We want the strain along [0001] under uniaxial stress at which La2SeO2 (P-3m1) has a band gap of 2.430 eV, give or take 0.009 eV. I used PBEsol in Quantum ESPRESSO 7.5 to find it. I can only run it at -2, -1, 0, +1 and +2 %.

I started at 0 %. That gives 2.355 eV. That is too low. One run doesn't show which way to go, so I made a second one at +2 %. It gives 2.233 eV.

A linear estimate through the last two runs points to about -1.2 %. -1 % is the nearest setting available, and it gives 2.403 eV. The direction was right, the distance too short. The next run, at -2 %, gives 2.447 eV. Between the neighbouring settings -2 % and -1 %, the result passes through 2.430 eV. Neither of them lands within the tolerance, though. -2 % comes closest, with 2.447 eV. If the result changed linearly between them, the target would sit at roughly -1.6 %.